This search targets a density of 4.24 g/cm³, within 0.01 g/cm³, for Si5Ge9 (R3m). The variable is the biaxial strain in the (0001) plane, and Tersoff calculations in LAMMPS 22 Jul 2025 supply each value. Only the settings -1.6, -0.8, 0, +0.8 and +1.6 % enter the calculations, so the answer must come from among them.

The first run, at -1.6 %, gives 4.46 g/cm³. The value so far is too high. Since stretching a crystal usually lowers its density, the search moves to 0 %, which gives 4.35 g/cm³. Drawing a straight line through the two latest results puts the target near +1.60 %. At +1.6 %, the closest setting on offer, the result is 4.24 g/cm³. With this result inside the tolerance, the search concludes.